I have 12 crystals that contain aluminium to choose from and want one with a band gap of 4.479 eV, within 0.200 eV. The band gap is calculated with MS2 in GPAW 26.7.0, candidate by candidate. All structures come from an earlier relaxation with PBEsol.

I do not need to calculate the mean atomic mass. It is known for all candidates and listed here.

<table>
<tr><th>candidate</th><th>structure</th><th>mean atomic mass (u)</th></tr>
<tr><td>TiAlNi2</td><td>Heusler</td><td>48.1</td></tr>
<tr><td>Al2GaTl</td><td>P2/m</td><td>82.0</td></tr>
<tr><td>Ga3AlAs4</td><td>Amm2</td><td>67.0</td></tr>
<tr><td>Al4Sb3As</td><td>P-43m</td><td>68.5</td></tr>
<tr><td>AlGa7Sb2As6</td><td>Pm</td><td>75.5</td></tr>
<tr><td>AlCo</td><td>R-3m</td><td>43.0</td></tr>
<tr><td>AlGa2P3</td><td>Imm2</td><td>43.2</td></tr>
<tr><td>Al4SbAs3</td><td>Cm</td><td>56.8</td></tr>
<tr><td>AlGa2InSb4</td><td>P3m1</td><td>96.0</td></tr>
<tr><td>AlN</td><td>wurtzite</td><td>20.5</td></tr>
<tr><td>Al2O3</td><td>R-3c</td><td>20.4</td></tr>
<tr><td>AlGaCu2S4</td><td>I-4</td><td>44.0</td></tr>
</table>

For crystals that contain aluminium, earlier results suggest that the band gap is mostly smaller where the mean atomic mass is higher. I let this guide the search.

The first candidate is AlGa7Sb2As6. Its band gap comes out as 0.145 eV. The result lies below the target. Next I take AlN, with a lower mean atomic mass of 20.5 u, and obtain 4.545 eV. This is the crystal I was looking for, so the search ends here.